Among 12 films with (100) faces, we search for one with an electron affinity of 3.496 eV, within 0.100 eV, calculating each candidate in turn with revPBE+D3(BJ) in CP2K. All calculations start from crystal structures that PBEsol has already relaxed.

The table below shows the band gap of every candidate, taken from earlier calculations.

```
candidate         crystal structure    film  band gap (eV)
MgSiO3(100)                    C2/m  20.7 Å            3.2
Si2GeC(100)                  Pmn2_1   8.5 Å            0.4
AlInBAs3(100)                  Imm2   3.8 Å            0.6
ZnGeN2(100)                  Pna2_1   8.2 Å            1.2
K2HgO2(100)                  I4/mmm   3.9 Å            1.8
Ga2InN3(100)                 Cmc2_1   5.0 Å            1.3
La2AlGaO6(100)                 I4/m   5.4 Å            3.4
Al2O3(100)                     C2/m  17.2 Å            4.5
Ga2O3(100)                     C2/m  17.9 Å            2.3
AlIn2BN4(100)                   I-4  11.4 Å            0.4
Al2Ga2InAs5(100)              I-4m2   4.1 Å            1.5
MgHg2SeS2(100)                I-4m2   8.4 Å            1.2
```

For films with (100) faces, earlier results link the two properties in opposite directions: where the band gap is larger, the electron affinity is mostly smaller. That pattern steers the search.

AlIn2BN4(100) goes first, with an electron affinity of 4.516 eV.

To bring the value down, we try Al2Ga2InAs5(100), with a band gap of 1.5 eV, which is larger. It returns 3.517 eV.

This is the crystal the search is after, found after two runs.